Choice of a crystal with a prescribed minimum direct gap from crystals of space group Fm-3m

I searched 10 crystals of space group Fm-3m for a minimum direct gap of 2.477 eV within 0.070 eV. The minimum direct gap of each candidate was computed individually with r2SCAN in VASP. The geometry of each crystal comes from a prior relaxation with PBE.

The mean atomic mass of each candidate is already known and is listed below.

| candidate | mean atomic mass (u) |
|---|---|
| NaLaZr2O6 | 44.0 |
| Ca2SbPO6 | 32.9 |
| K2TaSbO6 | 47.7 |
| Cs2SnCl6 | 66.4 |
| Ba2HfPbO6 | 75.6 |
| BaSrHf2O6 | 67.8 |
| HfTiPb2O6 | 73.7 |
| Tl3BiF6 | 93.6 |
| Cs2RbInF6 | 58.0 |
| ScTaPb2S6 | 83.3 |

Among crystals of space group Fm-3m, a higher mean atomic mass has mostly gone with a smaller minimum direct gap in earlier results. This guided the choice of candidates.

1. A first calculation for ScTaPb2S6 gave 0.432 eV.
2. The value was too low. Cs2RbInF6 has a lower mean atomic mass (58.0 u) and gave 6.214 eV.
3. A straight line through the last two results put the target at a mean atomic mass of about 74.4 u. Of the remaining candidates, HfTiPb2O6 came nearest (73.7 u) and gave 2.953 eV.
4. I estimated the required mean atomic mass at about 76.0 u with a straight line through the last two points. Ba2HfPbO6, at 75.6 u, was the closest match left and gave 2.470 eV.

This crystal is the one that was sought, and the search ended after four runs.